## Finding the thickness of a hydrogen-capped film with (001) faces that gives Ge (diamond) a wanted minimum direct gap

The question here concerns Ge (diamond): what thickness of a hydrogen-capped film with (001) faces brings its minimum direct gap to 1.29 eV, give or take 0.06 eV? Calculations with HSE06, carried out in VASP 6.6.1, provide the answer. The structures used here were not relaxed with the same method but had been relaxed beforehand with PBE. For this question we are restricted to runs at 5.8, 8.6, 11.5 and 14.4 Å.

We begin at 8.6 Å, where the calculation yields 1.82 eV. So far the value is above the target. To learn which way to go, we make a second run at 14.4 Å, and it returns 1.27 eV. This lies within the tolerance of the target, so the search ends here.